The biaxial strain in the (110) plane is varied until the minimum optical phonon frequency of AlBP2 (P-4m2) lies within 1 cm⁻¹ of 179 cm⁻¹. The minimum optical phonon frequency is obtained with LDA in CP2K. Only the settings -2.25, -1.5, -0.75 and 0 % are available for calculation.

At −0.75 %, the first run yields 187 cm⁻¹.

The value lies too high. To find which way to go, the next run is at −1.5 %, and it gives 184 cm⁻¹.

From a straight line through the last two results, the target lies at about −2.75 %. The next run is at −2.25 % and gives 180 cm⁻¹.

This result matches the target of 179 cm⁻¹ within the tolerance. The search ends here, after three runs.